**Setting the thickness of a film with (10-10) faces to obtain a given band gap for InP (wurtzite)**

Calculations with PBE in VASP 6.6.1 locate the thickness of a film with (10-10) faces at which the band gap of InP (wurtzite) comes to 0.85 eV, accepting a deviation of 0.04 eV. We compute this quantity only at 3.6, 7.3, 10.9 and 14.6 Å.

A first calculation at 3.6 Å gives 1.70 eV. Because the first run sits at an extreme setting and its value exceeds the target, every remaining candidate lies on one side. The next run uses 7.3 Å and yields 1.17 eV.

Moving further, to 10.9 Å, gives 0.98 eV, as the previous step went the right way but stopped short of the target. Since the step points in the right direction but is too small, the next run is at 14.6 Å. It yields 0.86 eV. This result lies within the tolerance, and the search ends.